Finding the share of Ni replaced by Rh that gives AlNi (CsCl type) a target linear thermal expansion coefficient at 300 K

We search for the share of Ni replaced by Rh that brings the linear thermal expansion coefficient at 300 K of AlNi (CsCl type) to 12.79 ×10⁻⁶/K within 0.20 ×10⁻⁶/K, using PET-OMAD-S in UPET. Runs are available at 0, 25, 75 and 100 % and at no other setting.

At 0 %, the first calculation yields 14.29 ×10⁻⁶/K. The opening run at the edge of the range returns a value above the target. That leaves settings on one side only, and 75 % comes next, with a result of 10.50 ×10⁻⁶/K.

Drawing a straight line through the last two results places the target near 30 %. We take 25 %, the nearest setting we can use, and obtain 12.77 ×10⁻⁶/K. This falls inside the tolerance, and no further run is needed.

We collect all runs in the following table, in the order in which they are made.

```
share replaced (%)  linear thermal expansion at 300 K (×10⁻⁶/K)
0                                                         14.29
75                                                        10.50
25                                                        12.77
```